# The mean nearest-neighbour distance of InPd2Ge (C222) as a function of pressure

The aim here is to find the pressure that gives InPd2Ge (C222) a mean nearest-neighbour distance of 2.5687 Å, within 0.0020 Å. I ran the calculations with PBEsol in VASP. Runs can be done at 0, 2.5, 5, 7.5 and 10 GPa and at no other setting.

I began with a run at 0 GPa and got 2.6047 Å.

At this point the result was too high. It is known that pressure usually brings the atoms closer together, and that told me which side to search on. The next setting was 5 GPa, with a result of 2.5861 Å.

The last two runs put the target at about 9.7 GPa on a straight line. At 10 GPa, the nearest available setting, I got 2.5692 Å.

Since this lies within the tolerance, no further runs were needed. The search took three runs in total.